We have 12 films that contain antimony and want the one whose ionisation energy is 4.96 eV, give or take 0.02 eV. Using PBEsol in PySCF 2.15.1, we compute the ionisation energy candidate by candidate. Before these calculations, the crystal structures were relaxed with a different method, PBE. Earlier calculations give us the band gap of every candidate, listed below.

```
candidate           crystal structure                     film  band gap (eV)
KSbSe2(001)                      P2/c                   12.5 Å          0.969
AlIn4Sb3As2(11-20)                R3m                    4.5 Å          1.246
In6BiSb2AsP2(100)                   –   9 Å, Bi at the surface          0.185
Al5Sb2As3(110)                      –  10 Å, Sb at the surface          0.214
Al2SbAs(11-20)                    R3m                   10.6 Å          0.468
AlGa2SbP2(100)                  I-4m2                    4.1 Å          0.893
AlBSbAs(11-20)                    R3m                    7.8 Å          0.600
Al5SbAs3P(010)                   Imm2                    8.2 Å          0.676
InAlSb2(11-20)                    R3m                    9.1 Å          0.801
In3SbAsP(100)                       –   9 Å, As at the surface          0.524
Al3SbAs2(100)                   I-4m2                    8.3 Å          0.736
InSb(110)                 zinc blende                    9.4 Å          0.654
```

Earlier results for films that contain antimony show that those with a larger band gap mostly have a higher ionisation energy. We use this to guide the choice. First up is AlIn4Sb3As2(11-20), with an ionisation energy of 5.05 eV. The value is too high. Going to a smaller band gap, the next candidate is KSbSe2(001) at 0.969 eV, giving 4.97 eV. That matches 4.96 eV within the tolerance, so this crystal is our answer.